How the biaxial strain in the (001) plane was adjusted to set the volume per atom of Si2GeO6 (C222)

For Si2GeO6 (C222), we looked for the biaxial strain in the (001) plane at which the volume per atom was 14.467 Å³, give or take 0.030 Å³. We ran MACE-MPA-0+D3(BJ) in MACE at one setting after another. We could only run calculations at -3, -1.5, 0, +1.5 and +3 %, so we limited the search to these settings.

We started at 0 % and got 14.642 Å³. We were too high at this stage. Since stretching a crystal usually gives it more volume, we moved to −1.5 %, on the side that should correct this. That run gave 14.469 Å³. Since this was close enough to the target of 14.467 Å³, no further runs were needed.